Tuning the mean nearest-neighbour distance of C (diamond) through the shear strain between [001] and [110]

The aim of this part of the work was to locate the shear strain between [001] and [110] for which the mean nearest-neighbour distance of C (diamond) equals 1.534 Å within a tolerance of 0.001 Å. The calculations were carried out with AIREBO in LAMMPS. Since runs are possible only at 0, +1.12, +2.25 and +3.38 %, the answer is restricted to these values.

The first calculation, at +3.38 %, gives 1.520 Å. The opening run used an extreme setting and fell short of the target. This left settings on only one side to test, so +1.12 % was tried next and yielded 1.533 Å. This is close enough to the target of 1.534 Å to fall within the tolerance, which ended the search.